Among 10 crystals of space group I-42d, we look for a band gap of 2.1 eV, allowing a tolerance of 0.2 eV. The band gap is computed with r2SCAN0 in VASP, one candidate at a time. All structures used here were relaxed beforehand with HSE06. Each candidate's mean atomic mass is available beforehand and is shown below.

```
candidate  mean atomic mass (u)
GaAgTe2                   108.2
MgSiAs2                    50.6
ZnGeP2                     50.0
AlAgSe2                    73.2
GaCuSe2                    72.8
GeO2                       34.9
SnO2                       50.2
SiO2                       20.0
InCuTe2                   108.4
GaCuS2                     49.3
```

For crystals of space group I-42d, earlier results indicate that the band gap is mostly smaller when the mean atomic mass is higher. The search makes use of this.

1. For ZnGeP2, the first candidate, the band gap comes out as 2.7 eV.
2. The value exceeds the target, so we turn to a higher mean atomic mass and calculate MgSiAs2 (50.6 u), which yields 2.7 eV.
3. Since the result is too high, the next candidate should have a higher mean atomic mass. We choose AlAgSe2, with 73.2 u, and obtain 3.3 eV.
4. Contrary to the rule of thumb, AlAgSe2 takes the result further from the target. The mean atomic mass evidently does not decide alone, and we continue. With the result above the target, we continue with GaAgTe2, whose mean atomic mass is higher at 108.2 u. It gives 2.0 eV.

No further crystals need to be examined, since this one meets the target within the tolerance.